This search looks for the share of Y replaced by Sc that gives YPtSb (half-Heusler) a mean nearest-neighbour distance of 2.7389 Å. The tolerance is 0.0020 Å. Each run uses PBEsol in VASP. The search is limited to 0, 25, 50, 75 and 100 %. Runs cannot be made at any other setting.

First run: at 0 %, the value is 2.8269 Å. The first run used the setting at one end of the range. Its value was too high. Only settings on one side remain. The next run uses 25 %. It gives 2.7782 Å. A linear estimate from the last two runs points to about 45 %. The closest setting that can be used is 50 %. The result there is 2.7671 Å. The value moved toward the target but stopped short. So the next run goes further, to 75 %. The result is 2.7385 Å. The target is met at 75 %, with 2.7385 Å. In all, four runs were made. Interpolated between the runs, the value would be exactly 2.7389 Å at about 74.7 %.